### Choice of a crystal with a prescribed linear thermal expansion coefficient at 300 K from crystals of two elements

To find which of 13 crystals of two elements has a linear thermal expansion coefficient at 300 K of 14 ×10⁻⁶/K within 1 ×10⁻⁶/K, I calculated the candidates one by one using UPET at the PET-OMAD-S level. The bulk modulus of each candidate is known from earlier calculations and is listed in the following table.

```
candidate     structure  bulk modulus (GPa)
BaZn          CsCl type                  23
ZrHg3        Cu3Au type                 102
BeF2             P3_121                  19
InN         zinc blende                 131
Mo3Si             Pm-3n                 248
BeTe           wurtzite                  59
CaSi2          I4_1/amd                  64
VW                Fd-3m                 231
MgTe          rock salt                  53
PbBr2              Pnma                  20
TaMo3              Cmmm                 239
Si5Sn              P3m1                  75
Ga2Pd      antifluorite                 105
```

The choice was guided by earlier results for crystals of two elements, in which a higher bulk modulus mostly came with a smaller linear thermal expansion coefficient at 300 K.

I began with BeTe, which gave 6 ×10⁻⁶/K. With the result too low, a lower bulk modulus was called for, and BeF2 (19 GPa) came next, giving 24 ×10⁻⁶/K. From the last two results, a linear estimate pointed to a bulk modulus of about 41 GPa. Among the remaining candidates, MgTe was closest, with 53 GPa, and its result was 14 ×10⁻⁶/K. This crystal is the one that was sought, and the search ended after three runs.